For TaVGe4 (Pmc2_1), we search for the strain along [001] under uniaxial stress that yields a volume per atom of 16.069 Å³ within 0.010 Å³, running r2SCAN calculations in VASP 6.6.1. We restrict the runs to -1, 0, +1 and +2 %, and no intermediate settings are computed.

A first run at −1 % returns 15.956 Å³.
The search now has a value that is too low. Because stretching a crystal usually gives it more volume, it turns to +1 %, and this run produces 16.095 Å³.
The target sits between the values at −1 % and +1 %. The intermediate setting 0 % gives 16.024 Å³.
The neighbouring settings 0 % and +1 % give results on either side of 16.069 Å³, but neither falls within the tolerance. The closer of the two is +1 %, with 16.095 Å³. A straight line between the two results reaches the target at about +0.6 %.